## Biaxial strain in the (010) plane as a handle on the mean nearest-neighbour distance of SeS2 (C2)

The goal is a mean nearest-neighbour distance of 2.143 Å, within 0.001 Å, for SeS2 (C2). The setting to adjust is the biaxial strain in the (010) plane, and each run uses PBE+D3(BJ) in CP2K. Runs can only be set up at the following settings: -2, -1, 0, +1 and +2 %.

A first calculation at +2 % yields 2.155 Å. So far the result is too high, and it is known that stretching a crystal usually moves its atoms apart. The search therefore continues with +1 % and obtains 2.151 Å. Drawing a straight line through the last two results gives an estimate of about −1.0 %. We run at −1 %, the nearest available setting, and get 2.146 Å. From a linear estimate based on the last two runs, the target lies near −2.2 %. The closest setting we can use is −2 %, giving 2.143 Å. That is close enough to 2.143 Å to lie within the tolerance, so the search stops after four runs.